Crystals that contain oxygen: picking a crystal with the desired band gap

Among 15 crystals that contain oxygen, I looked for one with a band gap of 2.37 eV to within 0.20 eV, running PBE+D3(BJ) in Quantum ESPRESSO 7.5 on one candidate after the other. These runs start from structures that had already been relaxed with PBE. The mean atomic mass is already known for every candidate and is listed below.

| candidate | structure | mean atomic mass (u) |
|---|---|---|
| Ga2O3 | Ia-3 | 37 |
| Na4B2O5 | C2/c | 18 |
| RbTlBi2O4 | C2 | 96 |
| Na2CuAgO4 | Amm2 | 35 |
| AlInCu2O4 | P-3m1 | 42 |
| Li4B2O5 | C2/c | 12 |
| Na2CO3 | C2/m | 18 |
| Si2SnO6 | C2 | 30 |
| AlAsO3 | R3m | 30 |
| MgO | wurtzite | 20 |
| MgBeO2 | Cm | 16 |
| Li2SO4 | P2_1/c | 16 |
| AlBiO3 | R3m | 57 |
| Bi2Sb2PClO4 | Cm | 79 |
| MgZn3O4 | P3m1 | 36 |

Earlier results for crystals that contain oxygen show that those with a higher mean atomic mass mostly have a smaller band gap. That guides the choice of the next candidate.

I started with Na2CO3 and got a band gap of 3.87 eV. Too high. The next candidate is Ga2O3, whose mean atomic mass is higher at 37 u, and it gives 2.24 eV. With this result inside the tolerance, the search is complete after two runs.